An effective hole mass of 0.36 mₑ, to within 0.01 mₑ, is the aim of a search among 10 crystals that contain selenium. Candidates are calculated one at a time with r2SCAN in the unnamed plane-wave code. For each candidate, the band gap from earlier calculations is shown in the table.

| candidate | structure | band gap (eV) |
|---|---|---|
| MgZn2Se3 | Pmm2 | 2.21 |
| Cu2HgSiSe3S | Cm | 0.37 |
| Cd4HgTe3Se2 | R3m | 0.34 |
| Sr6SeCN2 | P4/mmm | 0.34 |
| Na3PSe2S2 | Fmm2 | 2.00 |
| Ga2Cu2SeS3 | C2 | 1.07 |
| ZnBeTeSe | P3m1 | 1.84 |
| Zn3SeS2 | Imm2 | 2.31 |
| MgZn5Se2S4 | P3m1 | 2.22 |
| ZnCdSeS | Pmm2 | 1.46 |

Among crystals that contain selenium, a larger effective hole mass is mostly seen where the band gap is larger, according to earlier results. This guides the selection.

As the first candidate, ZnCdSeS is calculated, and its effective hole mass comes out as 0.32 mₑ.

This is too low, so a crystal with a larger band gap is taken next: ZnBeTeSe, with 1.84 eV. It gives 0.36 mₑ.

With this result, the search is concluded. This crystal meets the target.